This search determines the biaxial strain in the (0001) plane that brings the volume per atom of AgAu3O2 (R-3m) to 17.80 Å³ (tolerance 0.01 Å³). Each run is a TPSS calculation in VASP. Runs are available only at -1.5, -0.75, 0, +0.75 and +1.5 %.

The first run, at +0.75 %, gives 17.94 Å³. Because stretching a crystal usually gives it more volume, a value that is too high calls for a move toward −0.75 %. That run gives 17.80 Å³. The search is complete after two runs, since this value is within the tolerance.